The task is to find the strain along [001] under uniaxial stress at which BaTi2PbO6 (Pmm2) has a uniaxial stress of 0.5 GPa, to within 0.1 GPa, using calculations with PBEsol in VASP. Only -2, -1, +1 and +2 % are available as settings for the runs, and any answer must be chosen from among them.

We begin with a run at -1 %, which gives -0.7 GPa. Since the value is too low and more stretching needs more tensile stress, there is no need to test settings on the other side. The next run, at +2 %, produces 0.9 GPa. If we draw a straight line through the two most recent results, it meets the target near +1.2 %. We therefore run at +1 %, the closest setting we can use, and get 0.5 GPa. Since the value now falls within the tolerance, no further runs are needed, and the search finishes after three runs.